## Tuning the density of Nb3CoS6 (P6_322) by biaxial strain in the (0001) plane

We want the biaxial strain in the (0001) plane at which Nb3CoS6 (P6_322) has a density of 5.14 g/cm³, with a tolerance of 0.02 g/cm³. Each run is a SevenNet-0 calculation in SevenNet. Only the following settings can be used in a run: -3, -1.5, 0 and +1.5 %.

Starting at 0 %, the calculation gives 5.19 g/cm³.
The next run uses +1.5 % and gives 5.07 g/cm³. This choice follows from two facts: the value so far is too high, and stretching a crystal usually lowers its density.
Settings 0 % and +1.5 % bracket the target of 5.14 g/cm³, yet both results lie outside the tolerance, and no setting exists between them. The best available result is therefore 5.19 g/cm³, obtained with 0 %. Drawing a straight line between the two results gives about +0.6 % as the point where the target would be reached.